Which of the crystals that contain hafnium has the wanted shear modulus

Of 14 crystals that contain hafnium, I want the one whose shear modulus is 21.4 GPa, within 1.0 GPa. Calculations with PET-OMat-S+D3(BJ) in UPET 0.3.1 are done for one candidate at a time. The following table shows the volume per atom of the candidates, as obtained in earlier calculations.

```
candidate              volume per atom (Å³)
HfSn2S6 (R-3)                        22.363
HfTiCl8 (P2)                         26.172
HfS3 (P2_1/m)                        19.794
ZrHf2Se5S (P3m1)                     23.869
HfPtS4 (C2/m)                        20.042
ZrHfSnSe6 (P312)                     24.974
HfSeS (P-3m1)                        22.885
HfSiC2 (P3m1)                        12.974
HfSiC2 (R3m)                         13.049
HfSeS (P3m1)                         22.950
Hf2BrN2Cl (R3m)                      17.522
HfSnSe2S2 (P2/m)                     23.740
ZrHfSnSe6 (P3m1)                     24.851
HfPtSi (half-Heusler)                18.357
```

The choice is guided by earlier results for crystals that contain hafnium. In these, crystals with a larger volume per atom mostly have a lower shear modulus.

1. I start with HfSn2S6, which gives 23.5 GPa.
2. The result is above the target. I turn to a crystal with a larger volume per atom, HfSeS (P3m1) (22.950 Å³), which gives 28.6 GPa.
3. HfSeS (P3m1) does not follow the rule of thumb: its result moved away from the target. So volume per atom is not the whole story. The search goes on. Since the value is too high, a larger volume per atom is needed. ZrHfSnSe6 (P3m1) has 24.851 Å³ and gives 24.2 GPa.
4. A straight line through the last two results puts the target at a volume per atom of about 26.061 Å³. Of those left, HfTiCl8 comes nearest (26.172 Å³). It gives 6.2 GPa.
5. The last two results, on a straight line, call for a volume per atom near 25.056 Å³. ZrHfSnSe6 (P312) comes closest with 24.974 Å³ and gives 21.8 GPa.

So this is the crystal that fits the target of 21.4 GPa. The search ends after five runs.